**Adjusting the surface energy of SiC (Pmma) by varying the thickness of a film with (100) faces**

The aim of this experiment is to find the thickness of a film with (100) faces at which SiC (Pmma) has a surface energy of 1.120 J/m², with a tolerance of 0.040 J/m². The runs use non-SCC DFTB in DFTB+ 25.1. Within this protocol, a run can be made at each of 4.5, 6, 7.5 and 9 Å, and at no setting outside this list.

The first run, at 4.5 Å, gives 1.626 J/m².

The value obtained at the extreme setting used first is too high. This leaves only the settings on one side to be examined, beginning with 7.5 Å, for which the calculation gives 1.105 J/m².

This value satisfies the tolerance, so the protocol stops at this point.